Which of these 8 crystals that contain oxygen has a lattice thermal conductivity at 300 K of 8.85 W/(m K), within 0.50 W/(m K)? I calculated the lattice thermal conductivity at 300 K one candidate at a time with PBEsol in the unnamed plane-wave code.

The table lists the Debye temperature of each candidate, known from previous calculations.

```
candidate   structure  elastic Debye temperature (K)
ZrHfGe2O8         I-4                         549.34
Mg3ZnSi2O8       R-3m                         807.30
ZrHf3O8          P2/m                         497.98
CaWO4          I4_1/a                         325.14
Lu2Si2O7         C2/m                         466.28
Sr2Nb2O7         C2/m                         310.07
Mg2GaIn3O8       R-3m                         478.29
GeSn3O8          C2/m                         557.00
```

Guide for the choice: in earlier results for crystals that contain oxygen, those with a higher Debye temperature mostly also have a higher lattice thermal conductivity at 300 K.

1. Starting with Mg2GaIn3O8, the calculated lattice thermal conductivity at 300 K is 16.12 W/(m K).
2. The result is above the target, so the next candidate should have a lower Debye temperature. Sr2Nb2O7 has 310.07 K and comes out at 2.95 W/(m K).
3. That's too low, so next is a crystal with a higher Debye temperature: Lu2Si2O7, at 466.28 K. It gives 8.87 W/(m K).

That is the one. Finished after three runs.